## Share of Sn replaced by Ge and the density of SiSnC2 (R3m)

At which share of Sn replaced by Ge does the density of SiSnC2 (R3m) reach 5.291 g/cm³, within 0.030 g/cm³? We answer this with PET-MAD-S 1.6 calculations in UPET. Runs are only possible at the settings 0, 25, 50, 75 and 100 %.

We start at 100 % and obtain 4.651 g/cm³.

Since the first run already sat at the end of the range and fell short of the target, only settings on one side are left. Next is 75 %: 4.852 g/cm³.

The last two runs, joined by a straight line, point to about 20 %. The closest setting we can use is 25 %, giving 5.220 g/cm³.

Still short of the target, so we continue in the same direction to 0 % and get 5.381 g/cm³.

The search ends without a match. The target of 5.291 g/cm³ falls between the results of the neighbouring settings 0 % and 25 %, and both miss it by more than the tolerance. 25 % comes closest, at 5.220 g/cm³. Linear interpolation puts the target near 14 %.

The following table gives every run from this page in the order it was made.

| share replaced (%) | density (g/cm³) |
|---|---|
| 100 | 4.651 |
| 75 | 4.852 |
| 25 | 5.220 |
| 0 | 5.381 |